Which of these 12 crystals of space group P3m1 has a minimum optical phonon frequency of 83 cm⁻¹, within 2 cm⁻¹? To answer that, the candidates were calculated one at a time with MACE-MPA-0 in MACE 0.3.16. Previous calculations provide the bulk modulus of all candidates, as follows:

```
candidate  bulk modulus (GPa)
EuSnN2                   67.3
CuAuSnBi                 69.0
SnPb2SeS2                44.5
AlGa2As2N                82.7
Si7GeC8                 210.3
NbAlMo                  190.1
Ti2TaSiC2               212.2
Al3AsP2                  92.6
CaZn3O4                 105.6
TiNbW3N5                408.8
ZnBeTe2                  54.5
Co2NiRu                 209.1
```

Among crystals of space group P3m1, a higher bulk modulus has mostly gone with a higher minimum optical phonon frequency in earlier results. I used that to guide the choice. The first candidate is Si7GeC8, and its minimum optical phonon frequency comes out at 89 cm⁻¹. Too high, so the next choice is a crystal whose bulk modulus is lower. That is NbAlMo, at 190.1 GPa, and it comes out at 160 cm⁻¹. The result for NbAlMo moved away from the target, against the rule of thumb, so the bulk modulus is not all that counts. The search goes on. Since the value is too high, we pick ZnBeTe2, whose bulk modulus is lower at 54.5 GPa. The calculation gives 55 cm⁻¹. A straight line through the last two results puts the target at a bulk modulus of about 90.7 GPa. Of the crystals left, Al3AsP2 comes nearest (92.6 GPa), and it gives 84 cm⁻¹. That is close enough to 83 cm⁻¹, so the search stops with this crystal.